## Setting the band gap of LiCl (rock salt) through the choice of biaxial strain in the (110) plane

The aim is the biaxial strain in the (110) plane that brings the band gap of LiCl (rock salt) to 6.369 eV, within 0.020 eV. Calculations with PBEsol in VASP answer this. Calculations are available only at 0, +0.8, +1.6 and +2.4 %.

At +1.6 %, the first run yields 6.160 eV.
This falls short of the target, and a single point does not show which way to move. A run at +0.8 % gives 6.265 eV.
A linear estimate from the last two runs puts the target at about +0.01 %. The nearest setting available is 0 %, which gives 6.369 eV.
This lies within tolerance, so the search stops after three runs.